### Tuning the shortest interatomic distance of ZnTe (zinc blende) by isotropic strain

The aim is to find the isotropic strain at which ZnTe (zinc blende) has a shortest interatomic distance of 2.623 Å, to within 0.001 Å. Calculations were carried out with PBE in the unnamed plane-wave code. The setting may take the values -2.09, -1.97, -0.73, 0, +0.3 and +1.36 % and no others.

The value obtained at 0 %, the starting point, is 2.676 Å.

So far the value is too high. It is known that stretching the lattice lengthens the bonds. The search therefore continues with -1.97 %, and the result is 2.623 Å. This meets the target: at -1.97 % the value is 2.623 Å.